**Search for the biaxial strain in the (0001) plane that gives Ti2CS (P6_3/mmc) a target strain normal to the plane**

At which biaxial strain in the (0001) plane does the strain normal to the plane of Ti2CS (P6_3/mmc) come to 0.6 %, within 0.1 %? Calculations with PBEsol, run in the unnamed code, are used to answer this. Calculations are possible at -2, -1, +1 and +2 % and at no other setting.

A first run at +1 % gives −0.6 %. The value so far is too low. Since a crystal that is stretched in a plane usually gets thinner across it, −2 % was run next. It gave 1.2 %.

A linear estimate from the last two runs puts the target near −1.0 %. The closest setting available is −1 %, which gives 0.6 %. This is close enough to the target. The search was completed in three runs.